## ZrTiO4 (Pmmm): finding the strain along [001] under uniaxial stress that gives the wanted effective hole mass

At what strain along [001] under uniaxial stress does the effective hole mass of ZrTiO4 (Pmmm) reach 2.439 mₑ, within 0.020 mₑ? We answer this with PBE calculations in SIESTA 5.4.2. Before these calculations, the structures had been relaxed with r2SCAN. Pick from -1, 0, +1 and +2 %. Those are the only settings we can run.

The first try is at 0 %, and it gives 2.158 mₑ. Too low. We do not yet know which way the setting should move. A second run at +1 % gives 2.254 mₑ. Right direction, not far enough. We continue to +2 % and get 2.445 mₑ. The search ends here, after three runs, since this result meets the target within the tolerance.